# A crystal with a target formation energy among crystals that contain silicon

This section asks which of 10 crystals that contain silicon reaches a formation energy of -1.43 eV/atom, to within 0.07 eV/atom. Candidates are calculated one by one with LDA in the unnamed code. The table below lists the volume per atom for each candidate. The values come from earlier calculations.

| candidate | structure | volume per atom (Å³) |
|---|---|---|
| La2Co3AuSi4 | P-4m2 | 16.0 |
| Co3IrSi8 | Cmmm | 12.9 |
| Si3Ge3Sn2C2 | R3m | 18.5 |
| WSi2 | I4/mmm | 13.1 |
| Pt2SiGe | Pmc2_1 | 15.3 |
| SiPb2C | R3m | 22.9 |
| ZnIn2SiO6 | I4/m | 10.0 |
| SiGeN2O | P2_1 | 12.6 |
| SiGe3N4O2 | P1 | 13.0 |
| NiPtSi | half-Heusler | 13.9 |

Within crystals that contain silicon, earlier results show a trend. Those whose volume per atom is larger mostly have a formation energy that is higher. This trend guides which candidate is taken next.

Co3IrSi8 is calculated first. The result is -0.59 eV/atom. The result is above the target. The next candidate, ZnIn2SiO6, has a smaller volume per atom of 10.0 Å³ and gives -1.98 eV/atom. A straight line through the last two points indicates a volume per atom of about 11.1 Å³, and SiGeN2O, whose volume per atom of 12.6 Å³ is the nearest among the rest, returns -1.39 eV/atom. The result meets the target of -1.43 eV/atom within the tolerance. This crystal is the one sought, and the search ends after three runs.